**Matching a target effective electron mass within crystals of space group I4/mmm**

Using PBEsol in the unnamed plane-wave code, the effective electron mass was computed candidate by candidate to find, among 10 crystals of space group I4/mmm, one at 0.27 mₑ within 0.01 mₑ. Values of the minimum direct gap from earlier calculations were available for all candidates and are given below.

```
candidate  minimum direct gap (eV)
Sc2SeO2                        2.0
SrCu2S2                        1.0
Zr2Pb3O7                       2.0
Sr2ZnH6                        2.5
YSc2GaN4                       0.4
Ba8As4H2O                      0.6
K2Na3Cl5                       4.8
K2Na3F5                        5.8
K2Na3Br5                       4.0
K2Na3I5                        3.5
```

The selection relied on a trend observed earlier for crystals of space group I4/mmm: where the minimum direct gap was larger, the effective electron mass was mostly larger as well.

First, 0.40 mₑ was obtained for Zr2Pb3O7. As the result was too high, Ba8As4H2O followed, with a smaller minimum direct gap of 0.6 eV. It gave 0.21 mₑ. A linear estimate based on the last two results gave a minimum direct gap of about 1.0 eV. The candidate SrCu2S2, with 1.0 eV, was closest and resulted in 0.26 mₑ. This crystal was accordingly the one sought, and no further candidates were examined after three runs.